Which of 9 crystals of space group R3m comes to an effective hole mass of 0.404 mₑ, within 0.050 mₑ, is found by calculating the candidates one after another with PBE in GPAW.

Previous calculations have established the band gap of every candidate. These values are collected in the following table.

| candidate | band gap (eV) |
|---|---|
| Li2Zn2AsP | 0.925 |
| AlAsO3 | 3.795 |
| MgHfTiPbO6 | 2.732 |
| AlAuAsBr | 0.876 |
| MgTiO3 | 2.326 |
| AlInP2 | 1.410 |
| BiFeO3 | 0.777 |
| ZnCd3TeSe3 | 0.501 |
| ZrHfGeSnO6 | 3.183 |

The choice of candidates is guided by what earlier results show for crystals of space group R3m: a larger band gap usually comes with a larger effective hole mass. The first candidate is ZnCd3TeSe3, whose effective hole mass comes out at 0.159 mₑ. Since the value falls short, the search moves to Li2Zn2AsP, whose band gap of 0.925 eV is larger. It gives 0.162 mₑ. Too low, so we move to a larger band gap. The choice is MgTiO3, whose band gap is 2.326 eV, and its result is 1.536 mₑ. A straight line through the last two results puts the target at a band gap of about 1.172 eV. Of the candidates left, AlInP2 comes nearest (1.410 eV), and it gives 0.246 mₑ. After four runs, the search comes up empty. The results point to a band gap somewhere between 1.410 eV and 2.326 eV for the wanted crystal, but no remaining candidate has one there. The nearest was AlInP2, at 0.246 mₑ.